Using r2SCAN in the unnamed plane-wave code, I calculate the longitudinal speed of sound of one candidate at a time until one of 13 crystals of three elements reaches 5.528 km/s, within 0.200 km/s. I do not need to calculate the mean atomic mass. It is known for all candidates and listed here.

```
candidate     structure  mean atomic mass (u)
Al2CoNi         Heusler                 42.90
Mn4GeTe5           R-3m                 93.04
KInSe2             R-3m                 77.97
ScInN2               Cm                 46.95
MgMnF6            Fm-3m                 24.15
Ti2AlB         P6_3/mmc                 33.38
TiCuAg             P3m1                 73.09
Sr2Ti2O5         P4/mmm                 39.00
MgSiAs2           I-42d                 50.56
CuAgSn     half-Heusler                 96.71
HfWSi              P3m1                130.14
MgCr2O4        I4_1/amd                 27.47
Ti3AlC2        P6_3/mmc                 32.43
```

Earlier results for crystals of three elements show that those with a higher mean atomic mass mostly have a lower longitudinal speed of sound. I use this to guide my choice. The first candidate is MgMnF6. Its longitudinal speed of sound comes out as 6.997 km/s. Too high, so the next candidate should have a higher mean atomic mass. I pick MgSiAs2, with 50.56 u, which gives 5.505 km/s. This candidate is the one I wanted, found after two runs.